**Finding the biaxial strain in the (0001) plane that gives Re3MoTe4S4 (R3m) a chosen volume per atom**

This search looks for the biaxial strain in the (0001) plane that gives Re3MoTe4S4 (R3m) a volume per atom of 21.4 Å³. The tolerance is 0.1 Å³. Each run uses PBE in VASP 6.6.1. The search is limited to -3, -1.5, 0, +1.5 and +3 %. Runs cannot be made at any other setting.

The first run is at 0 %. It gives 22.1 Å³.

So far the result is too high. Since stretching a crystal usually gives it more volume, the search moves to -3 %. That run gives 21.4 Å³.

The target is met. The search ends here, after two runs.